For MgHgTe10 (C2/m), the pressure required to bring the volume per atom to 28.4 Å³, within 0.3 Å³, was established by a series of PET-OMAD-S calculations with UPET 0.3.1. Runs can be performed only at the settings 0, 1, 2 and 4 GPa, and no intermediate values are accessible.

A first run at 0 GPa gave 31.2 Å³. The value obtained so far was too high. Since pressure lowers the volume per atom, the search moved to 2 GPa, which gave 29.2 Å³.

The result moved toward the target without reaching it. A run at 4 GPa, further in the same direction, gave 27.9 Å³. No setting was found that meets the tolerance. The results for 2 GPa and 4 GPa, two neighbouring settings, lie on either side of 28.4 Å³. With 27.9 Å³, 4 GPa comes closest. Interpolating linearly between the two results gives an estimate of about 3.2 GPa.